This search looks among 11 crystals that contain aluminium for one with an elastic constant C13 of 31.0 GPa, within 2.0 GPa. Candidates are calculated one by one with PET-MAD-S 1.6 in UPET.

The table below shows the formation energy for each candidate. The values come from earlier calculations.

| candidate | structure | formation energy (eV/atom) |
|---|---|---|
| CaAl4PbSe8 | P422 | -1.17 |
| GaAlN2 | R-3m | -0.83 |
| Al2GaAs2P | I-4m2 | -0.59 |
| Al5In3P8 | P3m1 | -0.57 |
| Sc3Al2InN6 | P3m1 | -1.45 |
| AlInBiP | R3m | -0.13 |
| Sc3AlInN5 | R3m | -1.56 |
| Al8Bi4AsP3 | R3m | -0.23 |
| Al2In3Sb4P | R3m | -0.22 |
| ZnAlAsS | R3m | -0.82 |
| YAl3In2N6 | P3m1 | -0.88 |

For crystals that contain aluminium, earlier results link the formation energy and the elastic constant C13. A higher formation energy mostly means a lower elastic constant C13. The choice of candidates follows this rule.

1. ZnAlAsS is the first candidate. It gives 35.9 GPa.
2. Since the value is too high, we move to a higher formation energy. The candidate is Al2GaAs2P (-0.59 eV/atom), which gives 50.8 GPa.
3. For Al2GaAs2P, the value moved away from the target. The rule of thumb fails here, and the formation energy alone does not decide the result. The search continues. Since the value is too high, we move to a higher formation energy. The candidate is Al8Bi4AsP3 (-0.23 eV/atom), which gives 32.4 GPa.

This crystal meets the target. The search took three runs.